### Which of the films that contain aluminium comes closest to a target electron affinity?

Calculations with PBEsol in Quantum ESPRESSO, one candidate at a time, are used to find which of 11 films that contain aluminium has an electron affinity of 3.881 eV, within 0.080 eV.

For each candidate, the band gap is available from earlier calculations, as listed here.

| candidate | crystal structure | film | band gap (eV) |
|---|---|---|---|
| Al2SbAs(11-20) | P3m1 | 8.4 Å | 1.28 |
| ScAl5O9(0001) | – | 13 Å, Sc at the surface | 1.85 |
| Sc2AlN3(001) | Immm | 9.2 Å | 0.86 |
| Al2PN(11-20) | R3m | 6.9 Å | 1.31 |
| AlInAs2(11-20) | R3m | 10.4 Å | 0.75 |
| Al3Ga2As5(11-20) | R3m | 4.0 Å | 1.69 |
| Al4GaAs2P3(11-20) | R3m | 5.9 Å | 0.28 |
| Al2O3(001) | C2/m | 16.4 Å | 2.84 |
| ScAlCu2O4(010) | C2/m | 7.6 Å | 1.93 |
| AlGaAsN(11-20) | P3m1 | 7.0 Å | 0.91 |
| Al2GaInP4(11-20) | P3m1 | 3.9 Å | 2.01 |

Among films that contain aluminium, a larger band gap mostly goes with a smaller electron affinity, according to earlier results. This helps us choose the next candidate.

For the first candidate, ScAl5O9(0001), we obtain an electron affinity of 1.031 eV. The result is below the target. The next candidate should have a smaller band gap, so we take Al4GaAs2P3(11-20) (0.28 eV) and obtain 5.177 eV. From a straight line through the last two results we estimate a band gap of 0.77 eV. The nearest candidate left is AlInAs2(11-20), with 0.75 eV, giving 4.362 eV. The linear estimate from the last two results is a band gap of about 1.03 eV. We take AlGaAsN(11-20), whose band gap of 0.91 eV is nearest, and obtain 4.008 eV. The result is above the target. The next candidate should have a larger band gap, so we take Al2SbAs(11-20) (1.28 eV) and obtain 3.899 eV. That matches the target of 3.881 eV, and the search is complete.